Picking a crystal by its formation energy from crystals of two elements

Here we have 8 crystals of two elements, and we look for one with a formation energy of 0.2721 eV/atom, within 0.0600 eV/atom. The formation energy is calculated for one candidate at a time with PBE in CP2K. From earlier calculations we already know the mean nearest-neighbour distance of each candidate. Here they are:

| candidate | mean nearest-neighbour distance (Å) |
|---|---|
| TiAl (P3m1) | 2.82 |
| Hf3Sb (P6_3/mmc) | 3.09 |
| AuBi2 (P6/mmm) | 3.18 |
| ZnPt3 (Cu3Au type) | 2.78 |
| In2O3 (Ia-3) | 2.18 |
| HfO2 (P3_221) | 1.94 |
| SnO2 (Pna2_1) | 1.97 |
| Si5Ge2 (R3m) | 2.39 |

For crystals of two elements, a larger mean nearest-neighbour distance mostly goes with a higher formation energy, as earlier results show. That helps us decide which candidate to try.

The first candidate is Hf3Sb, which gives -0.1891 eV/atom.

The value is below the target. We move to a larger mean nearest-neighbour distance and pick AuBi2, with 3.18 Å, which gives 0.2477 eV/atom.

This crystal matches the target of 0.2721 eV/atom, so we are done after two runs.